Finding the biaxial strain in the (001) plane that gives Sc2AsPO8 (I-4m2) a chosen in-plane stress

The biaxial strain in the (001) plane is varied until the in-plane stress of Sc2AsPO8 (I-4m2) comes to 1.69 GPa, within 0.40 GPa. The runs use r2SCAN in VASP 6.6.1. The available settings are -1.5, -0.75, +0.75 and +1.5 %, and no others can be run.

A first run at -0.75 % gives -2.09 GPa. So far the result is too low. It is known that more stretching needs more tensile stress. This points to +1.5 % as the next setting, which gives 3.60 GPa.

A straight line through the last two points crosses the target at about +0.74 %. Of the available settings, +0.75 % is nearest. It gives 1.89 GPa. This is within the tolerance. The search is complete.